Which of 14 crystals that contain antimony has a density of 6.31 g/cm³, within 0.20 g/cm³? To find out, I calculated the density of the candidates one at a time with PBEsol in GPAW.

Below is the mean atomic mass of every candidate, which did not need to be calculated:

```
candidate              mean atomic mass (u)
Ga4GeSb2Te (Cm)                          90
MgAgSb (half-Heusler)                    85
GeBiSbSe4 (I-4m2)                       103
InCuAuSb (P3m1)                         124
Ga4BiSb3 (Pm)                           107
K4Mg4Sb3As (I4mm)                        58
BiSb (R3m)                              165
Ga6SbAs5 (P31m)                          76
Sc6SnB2Sb (P4/mmm)                       53
PtSb2 (Pa-3)                            146
BiSb (wurtzite)                         165
NaTlSb2Se4 (C2/m)                        98
In8SbAs6P (Pmm2)                         95
Ni3Pd3Sb2 (I-4m2)                        92
```

The search was guided by a trend seen in earlier results for crystals that contain antimony, namely that a higher mean atomic mass mostly comes with a higher density.

The first calculation, for BiSb (wurtzite), gave 6.86 g/cm³. That is too high, so I took a crystal with a lower mean atomic mass next: PtSb2, with a mean atomic mass of 146 u. It gave 10.85 g/cm³. With PtSb2 the result moved the wrong way, contrary to expectation from the mean atomic mass. Other factors evidently play a part, and I carried on with the search. To bring the value down, the next crystal needed a lower mean atomic mass. I took Ga6SbAs5, with 76 u, and the result was 5.31 g/cm³. A linear estimate from the last two results gives a mean atomic mass of about 89 u. The closest remaining candidate is Ga4GeSb2Te, with 90 u, which gave 5.42 g/cm³. This value is too low. A higher mean atomic mass was called for, so I chose GeBiSbSe4, at 103 u, which gave 6.57 g/cm³. From a linear estimate through the last two results, a mean atomic mass of about 100 u would be needed. The nearest candidate left was NaTlSb2Se4, at 98 u, giving 6.18 g/cm³. This is the crystal sought. The search took six runs in total.